**Locating a crystal with a chosen density among crystals of three elements**

Among 10 crystals of three elements, we seek one whose density equals 5.9 g/cm³ within 0.3 g/cm³. The density is computed with r2SCAN in VASP, for a single candidate per run. For every candidate, the mean atomic mass is known beforehand. It is given in the following table.

| candidate | structure | mean atomic mass (u) |
|---|---|---|
| HfNiSi | half-Heusler | 88.4 |
| Si3SnO8 | P3 | 27.6 |
| TaNb3C4 | C2/m | 63.5 |
| Al4Ni3Ag | P4/mmm | 49.0 |
| YNbO4 | Imm2 | 41.0 |
| SnPb2S3 | P-3m1 | 104.9 |
| LaAl8Cu4 | I4/mmm | 46.8 |
| Rb2PtSi2 | P-3m1 | 84.4 |
| TaAlFe2 | Heusler | 79.9 |
| ZnGeN2 | Ima2 | 41.5 |

Previous results for crystals of three elements suggest a rule we can use here: a higher mean atomic mass mostly comes with a higher density. We pick candidates accordingly.

We start with YNbO4 and obtain a density of 3.1 g/cm³. Too low. The next candidate should have a higher mean atomic mass, so we take TaNb3C4, whose mean atomic mass is 63.5 u. Result: 9.4 g/cm³. A straight line through the last two results puts the target at a mean atomic mass of about 51.0 u. Of the remaining candidates, Al4Ni3Ag (49.0 u) comes nearest. It gives 6.4 g/cm³. From a linear estimate through the two most recent results, the target should lie at a mean atomic mass of about 46.6 u. The next candidate is LaAl8Cu4, with 46.8 u, and it gives 5.0 g/cm³. Here the search is closed with a negative result. The wanted crystal, aimed at 5.9 g/cm³, should have a mean atomic mass from 46.8 u to 49.0 u, judging by the guiding rule and the data at hand. No untried candidate has a mean atomic mass there. Of all four runs, the one closest to the goal gave 6.4 g/cm³ for Al4Ni3Ag.